We ask at which share of Ga replaced by Sn the volume per atom of GaPt3 (Cu3Au type) reaches 15.2 Å³, within 0.1 Å³, and answer this with PBEsol calculations in VASP. Calculations are available only at the following settings: 0, 33.3, 66.7 and 100 %.

The search opens with a run at 66.7 %, which gives 15.6 Å³. As the result is too high and the direction of change is not yet known, a second calculation at 0 % follows, giving 14.7 Å³. A straight line through the last two runs reaches the target at about 37 %. The nearest available setting is 33.3 %, which gives 15.2 Å³. The value falls within the tolerance, and the search stops here, having used three runs.